The aim is to find the thickness of a film with (10-10) faces at which the ionisation energy of Sr2MgH6 (P-3m1) reaches 2.447 eV, to within 0.020 eV. Calculations with PBE in GPAW 26.7.0 are used for this. Each structure had first been relaxed with PBEsol. Calculations are restricted to 4.7, 9.4, 14.1 and 18.7 Å, with no values in between.

A first run at 18.7 Å yields 2.793 eV. The search began at one end of the range, where the value came out too high. Moving to the only side left, 9.4 Å gives 2.761 eV. The last step helped but did not reach the target. The next run, at 4.7 Å, gives 2.454 eV. This is within the tolerance, so the search ends.